**Which of the crystals of space group R-3m has the maximum zone-centre phonon frequency without LO shift we are after?**

We have 11 crystals of space group R-3m and want the one with a maximum zone-centre phonon frequency without LO shift of 169.43 cm⁻¹, allowing 20.00 cm⁻¹. The maximum zone-centre phonon frequency without LO shift is calculated with PET-OMat-S in UPET 0.3.1 for one candidate at a time.

The following table shows the bulk modulus for all candidates, known from earlier calculations.

```
candidate  bulk modulus (GPa)
Rh4PbAs                150.44
Ca2Hg3Ge                48.76
LaScAl2N4              172.65
Hf2W2C3                237.09
CoRu3Si8               165.54
AlCu2Ru                166.81
TaNiSi4                138.16
Zr3Hf2C5               224.72
Na3Ag3As2               29.56
HfTi2V2N5              246.64
ZrTaC2                 262.67
```

To choose the next candidate, we use a trend seen in earlier results for crystals of space group R-3m: those with a higher bulk modulus mostly have a higher maximum zone-centre phonon frequency without LO shift. Starting with ZrTaC2, we get a maximum zone-centre phonon frequency without LO shift of 674.55 cm⁻¹. Since we are above the target, we move to a lower bulk modulus and try Ca2Hg3Ge, with a bulk modulus of 48.76 GPa. This gives 161.35 cm⁻¹. This is within the tolerance, so this crystal is the one we were looking for.